The task is to find the biaxial strain in the (110) plane at which Nb2Ru9Mo (P4/mmm) has a volume per atom of 13.863 Å³. A result within 0.040 Å³ counts. We use r2SCAN in VASP 6.6.1. We can only run the calculation at a fixed set of settings. These are -4.5, -3, -1.5 and 0 %.

The first run is at -4.5 %. It gives 13.629 Å³. Physics tells us that stretching a crystal usually gives it more volume. The value is too low, so we step to -3 %. The result is 13.847 Å³. That is within the tolerance, so the search ends.